Calculations with LDA in SIESTA 5.4.2 were performed for one candidate at a time, in order to identify among 9 crystals of four elements one whose effective hole mass is 0.107 mₑ, within 0.010 mₑ. The minimum direct gap of each candidate, as known from earlier calculations, is listed in the following table.

```
candidate	structure	minimum direct gap (eV)
Al2Ga5InS8	P3m1	1.52
Cs2CdPbI6	Fm-3m	1.51
Ba3Ta2PbO9	P-3m1	2.51
Ga4In4As3P5	P1	0.55
Ga2In2SeS3	Cm	0.84
Al2Ga2InP5	Cm	1.74
GeSnBi4Te8	C2/m	0.32
B3AsPN	P3m1	0.41
Cs2AgBiBr6	Fm-3m	2.20
```

In the search, use was made of the tendency, seen in earlier results for crystals of four elements, of a larger minimum direct gap to go mostly with a larger effective hole mass.

For Ba3Ta2PbO9, the first candidate, the calculation gave 0.555 mₑ.

The target having been exceeded, GeSnBi4Te8 was chosen for its smaller minimum direct gap of 0.32 eV. Its calculation gave 0.051 mₑ.

By a linear estimate from the two latest results, the target corresponds to a minimum direct gap of about 0.56 eV. The closest remaining candidate, Ga4In4As3P5 at 0.55 eV, yielded 0.107 mₑ.

This crystal was therefore identified as the one sought, after three runs.